This memo describes a search for the pressure at which AlGa2P3 (Cm) has a volume per atom of 19.87 Å³, within 0.04 Å³. Each run is a calculation with WC in SIESTA. The available settings are limited to 0, 1, 2, 3 and 4 GPa, and no runs are possible between or beyond them.

Starting at 0 GPa, the calculation gives 20.58 Å³. With the result too high, the choice of the next setting follows from the fact that pressure lowers the volume per atom. Running 1 GPa gives 20.34 Å³. A linear estimate from the last two runs puts the target at about 3.0 GPa. We run the nearest available setting, 3 GPa, and get 19.89 Å³. That result is close enough to 19.87 Å³, and the search stops.